# Screening crystals that contain nitrogen for a target shear modulus

This search looks for a shear modulus of 40.7 GPa, within 6.0 GPa, among 9 crystals that contain nitrogen. Each candidate is calculated in turn, using PBEsol in the unnamed plane-wave code. Earlier calculations provide the volume per atom for all candidates, as listed here.

| candidate | structure | volume per atom (Å³) |
|---|---|---|
| SiGeSn4N8 | Pm | 14.745 |
| TiV2N | P4/nmm | 11.381 |
| Ti2MoCN2 | P3m1 | 9.631 |
| Zr3HfN4 | P-6m2 | 11.692 |
| TaNb3N4 | P-6m2 | 10.438 |
| AlIn3N4 | R3m | 14.197 |
| ZrWN2 | P-3m1 | 10.854 |
| Sc6AlN7 | C2/m | 10.771 |
| Al2In4P3N3 | Cm | 18.012 |

The choice follows a trend seen in earlier results for crystals that contain nitrogen. When the volume per atom is larger, the shear modulus is mostly lower.

First we calculate AlIn3N4. The shear modulus is 60.0 GPa. This is too high. So a crystal with a larger volume per atom is next: SiGeSn4N8, with 14.745 Å³. It gives 42.2 GPa. This is the crystal the search looked for.